## Screening of crystals of space group P3m1 for a given Debye temperature

Calculations with PBE in VASP were used to find which of 10 crystals of space group P3m1 has a Debye temperature of 610.9 K, within 9.0 K. We calculated one candidate at a time.

Earlier calculations provide the mean nearest-neighbour distance for every candidate. These values are given in the following table.

| candidate | mean nearest-neighbour distance (Å) |
|---|---|
| AlRh | 2.5021 |
| Al2InAsP2 | 2.4501 |
| Al2InP3 | 2.4068 |
| Hg4TeSeS2 | 2.6588 |
| Zn3HgS4 | 2.3824 |
| GaIn2P3 | 2.4789 |
| HgSiAsN | 2.0394 |
| Al2InN3 | 1.9337 |
| CaTiSO2 | 2.1384 |
| Mg3HgS4 | 2.4835 |

For crystals of space group P3m1, earlier results indicate that the Debye temperature is mostly lower where the mean nearest-neighbour distance is larger. The choice of candidates follows this trend.

1. We started with HgSiAsN, which gave 277.5 K.
2. With the result below the target, we turned to Al2InN3, whose mean nearest-neighbour distance of 1.9337 Å is smaller. It yielded 609.1 K.

It is therefore the crystal that was looked for. The search required two runs.